The aim is to find the biaxial strain in the (001) plane at which Cu4Pd (P4_2/m) has a density of 9.72 g/cm³, to within 0.01 g/cm³. The runs use r2SCAN in VASP. We can only run the calculations at -2.4, -1.2, 0, +1.2 and +2.4 %.

The first run, at 0 %, gives 9.77 g/cm³. The current value is too high. From physics, stretching a crystal usually lowers its density. That points us to +2.4 %, and the run gives 9.68 g/cm³. The linear estimate from the last two runs puts the target near +1.3 %. We run at +1.2 %, the closest setting available, and get 9.72 g/cm³. The run at +1.2 % gives 9.72 g/cm³, which meets the target of 9.72 g/cm³. The search ends here after three runs.